At which strain along [100] under uniaxial stress does the volume per atom of TaInO4 (P2/c) reach 12.43 Å³, within 0.01 Å³? This is determined here through PET-OMat-S calculations in UPET. Calculations are available only at the following settings: -3, -2, -1 and 0 %.

At 0 %, the initial calculation yields 12.52 Å³. At this stage the result is too high. It is known that stretching a crystal usually gives it more volume. The search therefore moves to −2 %, where the value is 12.46 Å³. A linear estimate from the last two results places the target near −3.0 %. At −3 %, the closest setting available, the value is 12.42 Å³. The value is sufficiently close to the target of 12.43 Å³, and the search is complete after three runs.